# Finding the pressure that gives LaCu2 (P6/mmm) a set Fermi velocity

For LaCu2 (P6/mmm), the pressure that gives a Fermi velocity of 5.399 ×10⁵ m/s, within 0.007 ×10⁵ m/s, is sought with PBEsol calculations in VASP. Runs can be made at 0, 1.5, 3, 4.5 and 6 GPa and at no other settings.

Run one: 0 GPa, with 5.442 ×10⁵ m/s. The first run used the extreme setting and gave a value that is too high, so only settings on one side remain. The next is 1.5 GPa, which gives 5.423 ×10⁵ m/s. On a straight line through the last two points, the target lies at about 3.4 GPa. A run at the nearest setting, 3 GPa, gives 5.398 ×10⁵ m/s. This is within tolerance of the target, 5.399 ×10⁵ m/s, and the search ends after three runs.